Search over pressure for W3N4 (Pm-3m). Goal: density = 13.75 g/cm³ within 0.02 g/cm³. Runs: PBE, the unnamed code. Runs are available only at -2, -1, 0, 0.3, 0.7, 1.5, 3 and 7.5 GPa.

Start at 1.5 GPa. Result: 13.53 g/cm³. Value so far is too low. Since pressure raises the density, the next setting is 7.5 GPa, which gives 13.75 g/cm³. That meets the tolerance. No further runs needed.